Screening crystals that contain aluminium for a specified volume per atom

Out of 13 crystals that contain aluminium, I looked for one with a volume per atom of 8.9 Å³, within 0.9 Å³. Each candidate was calculated in turn using PBE in VASP. The table below gives the mean atomic mass of every candidate, which was known beforehand.

| candidate | mean atomic mass (u) |
|---|---|
| KAl (R-3m) | 33.0 |
| Al8N5 (Cm) | 22.0 |
| SrVAlO4 (F-43m) | 32.8 |
| AlIn3Sb2N2 (P3m1) | 80.4 |
| Al3Pd (P-6m2) | 46.8 |
| AlBSb3P2 (P4/mmm) | 66.4 |
| AlH (NiAs type) | 14.0 |
| Ta2AlF3 (R-3m) | 74.3 |
| Al3Si2I (Cmmm) | 44.0 |
| TiAl (P6/mmm) | 37.4 |
| AlO4 (F-43m) | 18.2 |
| AlIn7 (Fm-3m) | 103.8 |
| AlAs5 (I4/mmm) | 66.9 |

For crystals that contain aluminium, earlier results suggest that a higher mean atomic mass usually goes with a larger volume per atom. This trend helped to decide which candidate to try next.

First, AlAs5 was calculated, and the result is 21.3 Å³.

The value is above the target, so the next candidate has a lower mean atomic mass. This is SrVAlO4 (32.8 u), which gives 19.7 Å³.

Since the result is too high, I moved to AlH, whose mean atomic mass is lower at 14.0 u, and this gives 9.6 Å³.

AlH comes out at 9.6 Å³, which meets the target of 8.9 Å³, so three runs were enough.